Calculations with PBE in the unnamed code are used to find at which isotropic strain the shortest interatomic distance of InSb (zinc blende) equals 2.918 Å, within 0.006 Å. Calculations are available only at -3, -2.5, -2, -1.5, -1, -0.5, 0, +0.5, +1, +1.5, +2 and +3 %.

At 0 %, the first calculation gives 2.873 Å. The value found up to this point is too low. Stretching the lattice lengthens the bonds, so the search moves to +0.5 %, where the result is 2.887 Å. A straight line through the last two runs reaches the target at about +1.61 %. The nearest available setting is +1.5 %, which gives 2.916 Å. The target is reached within the tolerance, and the search finishes here.

For reference, the runs are summarized below in the order in which they were performed.

```
strain (%),shortest distance (Å)
0,2.873
0.5,2.887
1.5,2.916
```